# Setting the electron affinity of ZnAlPS (R3m) by varying the thickness of a film with (11-20) faces

The aim is the thickness of a film with (11-20) faces at which ZnAlPS (R3m) has an electron affinity of 4.248 eV, to within 0.008 eV. Calculations use LDA in Quantum ESPRESSO. Geometries come from a prior relaxation with HSE06. The available settings are 5.7, 9.6, 13.4 and 17.2 Å. No other setting can be run.

First, 17.2 Å: the run gives 4.146 eV. The search began at the limit of the available settings, and the result there was too low. With only one direction left open, the next run took 9.6 Å and returned 4.250 eV. That result is within the tolerance, and the search stops after two runs.